Determination of the biaxial strain in the (001) plane at which Mg4ZrSnO8 (P2/m) reaches a specified band gap

This entry records the search for the biaxial strain in the (001) plane at which the band gap of Mg4ZrSnO8 (P2/m) reaches 3.40 eV, within 0.03 eV. Each run is a PBEsol calculation performed in VASP 6.6.1. Calculations are available only at the following settings: 0, +1.5, +3 and +4.5 %.

At +3 %, the initial calculation yields 3.14 eV.

As the result falls short of the target and the direction of change is not yet known, a further run follows at +1.5 %, giving 3.33 eV.

The change went the right way but fell short of the target. The setting is therefore moved further, to 0 %, where the result is 3.49 eV.

No available setting meets the tolerance. The target of 3.40 eV lies between the results for the neighbouring settings 0 % and +1.5 %, but neither is close enough. The closer of the two is +1.5 %, with 3.33 eV. Linear interpolation between the two results reaches the target at about +0.8 %.